Among 11 crystals that contain antimony, which one has a volume per atom of 17.846 Å³, within 0.700 Å³? r2SCAN calculations in VASP 6.6.1 are run for one candidate at a time.

For every candidate, the mean atomic mass is already known. It is listed below.

| candidate | mean atomic mass (u) |
|---|---|
| GeSb2Se4 (R-3m) | 90 |
| LaSbO3 (R3m) | 62 |
| AlGaIn4Sb6 (Pm) | 107 |
| AlInSbAs (Pm) | 85 |
| BiSbS3 (R3m) | 85 |
| Si2SbAs3O14 (P3) | 31 |
| AlGa3SbPN2 (Pm) | 52 |
| AlIn2BSb2As2 (Amm2) | 83 |
| Zr2AlRh4Sb (R-3m) | 93 |
| ZnSiSb2 (I-42d) | 84 |
| GaIn3Sb4 (Amm2) | 113 |

Among crystals that contain antimony, those with a higher mean atomic mass mostly have a larger volume per atom. The search uses this.

The search starts with AlInSbAs. The result is 28.798 Å³. This is too high. The next candidate is AlGa3SbPN2, whose mean atomic mass is lower, at 52 u. It gives 17.977 Å³. That matches 17.846 Å³. Search done after two runs.